Target Young's modulus: a search across crystals that contain boron

I looked for a crystal among 14 crystals that contain boron with a Young's modulus of 98 GPa, within 10 GPa, calculating the Young's modulus for one candidate at a time with PET-OMat-S in UPET 0.3.1.

Earlier calculations provide the volume per atom for each candidate, as listed in the following table.

```
candidate     structure  volume per atom (Å³)
Al3BSbAs2P         Amm2                  21.7
MnFe2NiB2          Fmm2                   9.1
LuBO3              R-3c                  11.3
Hf2Nb4B2C3           C2                  13.2
FeCoB              Amm2                   8.9
GaB3Sb2AsP           Pm                  17.6
HfTiB2           P2_1/m                  11.9
Al2InB3Sb5As         P1                  23.9
BaB6              Pm-3m                  11.2
CaPtB2O6            R-3                  11.0
ZrB           rock salt                  14.8
Sc6TlSnB2         Fm-3m                  20.4
Al2GaBN4           Aem2                   9.6
In5BP6               Cm                  23.3
```

To choose among the candidates, I relied on earlier results for crystals that contain boron: in these, the Young's modulus is mostly lower where the volume per atom is larger.

For the first candidate, ZrB, the calculation gives 147 GPa.

The value is above the target. Moving to a larger volume per atom, I calculated GaB3Sb2AsP, whose volume per atom is 17.6 Å³, and found 152 GPa.

Contrary to expectation, GaB3Sb2AsP ends up further from the target, a reminder that the volume per atom is not all that counts. I continued from this point. To bring the result down, I turned to Sc6TlSnB2, which has a larger volume per atom of 20.4 Å³. Its result is 149 GPa.

Since the result exceeds the target, the next candidate has a larger volume per atom. I took In5BP6 (23.3 Å³) and obtained 95 GPa.

This meets the target: In5BP6 has 95 GPa, and I stopped after four runs.